## Finding a crystal with the required mean nearest-neighbour distance among crystals of space group P-3m1

Task: among 9 crystals of space group P-3m1, identify one whose mean nearest-neighbour distance is 2.19 Å to within 0.02 Å. The mean nearest-neighbour distance is obtained with r2SCAN+rVV10 calculations in VASP, one crystal at a time. Known values of mean atomic mass for the candidates:

```
candidate  mean atomic mass (u)
CoNi7Si4                  48.51
Sc2Ge2O5                  35.02
PtSn2                    144.17
SnSeS                     76.58
Pb2Bi2Se5                136.36
PtSb2                    146.20
Ge3Sn                     84.15
Ta2ZnS4                   79.36
AlNi                      42.84
```

Earlier results suggest that, for crystals of space group P-3m1, a higher mean atomic mass usually comes with a larger mean nearest-neighbour distance, so we choose accordingly. We begin with PtSn2, which gives 2.70 Å. The result is too high, so a crystal with a lower mean atomic mass comes next: CoNi7Si4, with a mean atomic mass of 48.51 u. It gives 2.30 Å. Too high. We therefore take Sc2Ge2O5, whose mean atomic mass is lower (35.02 u), and obtain 2.19 Å. This is the crystal we were looking for, so the search ends here.